We ask at which share of Sc replaced by Y the effective electron mass of Sc5InN6 (C2/m) reaches 0.43 mₑ, within 0.01 mₑ. LDA calculations in CP2K answer this. The structures come from an earlier relaxation with PBE. Calculations are available only at 0, 40, 60, 80 and 100 %.

We start at 60 %. This gives 0.31 mₑ. The result is too low. To find the direction, we run at 40 % and obtain 0.33 mₑ. This moves toward the target but falls short. At 0 %, further on, the result is 0.43 mₑ. The target is reached within the tolerance. In total, three runs were made.